## Matching a target mean nearest-neighbour distance in LiBeAs (P4/nmm) by varying the thickness of a film with (100) faces

The question here is at which thickness of a film with (100) faces the mean nearest-neighbour distance of LiBeAs (P4/nmm) reaches 2.3903 Å, within 0.0040 Å. We answer it with MACE-MPA-0 calculations in MACE 0.3.16. We were able to run the calculations at 3.7, 7.5, 11.2 and 14.9 Å, and at no other settings.

At 7.5 Å, the starting point, the result is 2.3635 Å. That result is too low. To see which direction raises it, a second run is made at 11.2 Å, giving 2.3884 Å. Since this matches the target of 2.3903 Å within the tolerance, no further runs are needed.